# Looking through crystals of space group I-4m2 that contain fluorine for a given band gap

Which of these 8 crystals of space group I-4m2 that contain fluorine has a band gap of 5.60 eV, within 0.07 eV? I answered this with PBE calculations in the unnamed code, one candidate after another.

The formation energy of each candidate is known from earlier calculations:

```
candidate  formation energy (eV/atom)
KGaF4                          −2.665
RbGaF4                         −2.671
KScF4                          −3.461
GaTlF4                         −2.303
KInF4                          −2.493
CsGaF4                         −2.687
KAlF4                          −3.258
NaGaF4                         −2.574
```

For crystals of space group I-4m2 that contain fluorine, earlier results suggest that the band gap is mostly smaller when the formation energy is higher. I pick the next candidate with this in mind.

Starting with GaTlF4, I obtain a band gap of 4.29 eV. Too low, so I move to a lower formation energy and pick RbGaF4 (−2.671 eV/atom). The result is 5.39 eV. The last two results define a straight line that reaches the target at a formation energy of about −2.741 eV/atom. Of the candidates not yet calculated, CsGaF4 (−2.687 eV/atom) is closest, and its result is 5.62 eV. That matches the target of 5.60 eV, so the search ends here after three runs.